We determine the pressure at which the elastic constant C33 of HfB2 (P6/mmm) reaches 532.4 GPa within 3.0 GPa, using PBEsol calculations in Quantum ESPRESSO 7.5. Calculations are available only at the following settings: 0, 2.5, 5 and 10 GPa.

The first run, at 0 GPa, gives 475.9 GPa. With the first result, obtained at the end of the range, lying below the target, the remaining candidates all lie on one side. 5 GPa follows and yields 505.5 GPa. Taking the last two results as linear gives about 9.5 GPa for the target. The nearest available setting is 10 GPa, with 534.3 GPa. This agrees with the target within the tolerance. The search ends after three runs.

The complete run sequence, in order of execution, is given below.

```
pressure (GPa),C33 (GPa)
0,475.9
5,505.5
10,534.3
```